Strain along [111] under uniaxial stress and the minimum direct gap of KTaO3 (cubic perovskite)

The aim is to find the strain along [111] under uniaxial stress at which the minimum direct gap of KTaO3 (cubic perovskite) reaches 3.09 eV, within 0.01 eV. Calculations with r2SCAN in the unnamed code are used to answer this. Because the runs were restricted to -4.5, -3, -1.5 and 0 %, intermediate settings are not considered here.

For the first run, at 0 %, the value obtained is 3.26 eV. Because the opening run at the extreme end of the range already produced a value above the target, the search could move in one direction only. At -1.5 % the result was 3.18 eV. From a straight line through the latest two points, the target is expected at about -3.2 %. The next run therefore uses -3 %, the closest available setting, and yields 3.09 eV. With this value inside the tolerance, no further runs are needed.

The following table collects every run described in this article, arranged in the sequence in which it was performed.

| strain (%) | minimum direct gap (eV) |
|---|---|
| 0 | 3.26 |
| -1.5 | 3.18 |
| -3 | 3.09 |